You want to know what biaxial strain in the (0001) plane brings the volume per atom of NiRu (R-3m) to 12.19 Å³, give or take 0.03 Å³. I find out with PET-MAD-S 1.6 in UPET. I can run the calculations at -0.75, 0, +0.75 and +1.5 % and at no other settings.

My first run is at 0 %. It gives 12.11 Å³.
So far the value comes out too low. I choose +1.5 % next because stretching a crystal usually gives it more volume, and it gives 12.39 Å³.
The linear estimate from the last two runs puts the target at about +0.43 %. At +0.75 %, the closest setting I can use, the value is 12.25 Å³.
Although 12.19 Å³ falls between the results for the neighbouring settings 0 % and +0.75 %, neither of them comes within the tolerance, so the search ends without a match. Of the two, +0.75 % comes closest with 12.25 Å³, and interpolating linearly between them puts the target near +0.43 %.